## Tuning the minimum direct gap of ScGaIn2O6 (R3) by biaxial strain in the (0001) plane

Calculations with PBE in the unnamed code are used to find a suitable biaxial strain in the (0001) plane for ScGaIn2O6 (R3). The target is a minimum direct gap of 2.454 eV. The tolerance is 0.008 eV. Calculations are restricted to the settings -3.6, -2.4, -1.2 and 0 %.

Run one uses 0 %. It yields 2.374 eV. An extreme setting was used first. Its result is too low. This leaves the settings on one side only. The workflow selects -2.4 % from them and obtains 2.477 eV. The target lies between the results at -2.4 % and 0 %. The next run is at -1.2 %, between these two settings. It gives 2.436 eV. The target of 2.454 eV lies between the results for -2.4 % and -1.2 %. These two settings are neighbours in the available range. Neither result is within the tolerance. The closest is -1.2 %, with 2.436 eV. A straight line between the two results reaches the target at about -1.7 %.